Which of 14 crystals that contain zirconium has a minimum direct gap of 1.809 eV, within 0.100 eV? We calculate the minimum direct gap with GLLB-SC in GPAW, one candidate at a time. We use crystal structures that PBE+D3(BJ) relaxed beforehand.

The known mean atomic mass of all candidates appears in the following table.

| candidate | structure | mean atomic mass (u) |
|---|---|---|
| ZrTiCl8 | P2 | 42.3 |
| ZrZnI6 | R3 | 114.8 |
| Zr2HfSe6 | C2/m | 92.8 |
| ZrHfSnSe6 | P3m1 | 95.8 |
| Zr2Br5Cl3 | P1 | 68.8 |
| Zr2Hf3S10 | C2/m | 69.2 |
| Zr3SnSe7S | P3m1 | 81.4 |
| ZrSnS4 | P3m1 | 56.4 |
| ZrHf3Se4S4 | P3m1 | 89.2 |
| Zr2HfS6 | C2/m | 61.5 |
| ZrHf3Se3S5 | Pm | 85.3 |
| ZrPCl | P3m1 | 52.5 |
| ZrHfSi2O8 | Amm2 | 37.8 |
| ZrSnS4 | P-3m1 | 56.4 |

Earlier results for crystals that contain zirconium show that those with a higher mean atomic mass mostly have a smaller minimum direct gap, and this guides the choice of the next candidate.

The search starts with ZrHfSi2O8, whose minimum direct gap comes out as 6.025 eV. This is too high, so the next candidate has a higher mean atomic mass: Zr2HfSe6, with 92.8 u. It gives 0.990 eV. Joining the last two results by a straight line, we expect the target at a mean atomic mass of about 83.9 u. ZrHf3Se3S5, at 85.3 u, lies nearest and gives 1.245 eV. From a straight line through the last two results, the target corresponds to a mean atomic mass of about 68.7 u. Of the crystals left, Zr2Br5Cl3 (68.8 u) fits best and returns 4.771 eV. A straight line through the last two results puts the target at a mean atomic mass of about 82.7 u. Among the crystals left, Zr3SnSe7S comes nearest with 81.4 u, and it gives 1.441 eV. The value falls short, so the search moves to a lower mean atomic mass. Zr2Hf3S10, at 69.2 u, returns 1.863 eV. This value meets the target of 1.809 eV, so the search has found its crystal.